To find the share of S replaced by Se giving MgS (rock salt) a band gap of 2.20 eV (tolerance 0.05 eV), a series of PBE calculations was run in GPAW 26.7.0. Structures were taken from a prior relaxation with PBEsol. Calculations are available only at the following settings: 0, 50, 75 and 100 %.

A first calculation at 75 % yields 1.93 eV. This is below the target. Since one run does not show which direction to take, a second run is made at 50 %. It gives 2.17 eV. This meets the target of 2.20 eV within the tolerance, and the search stops here.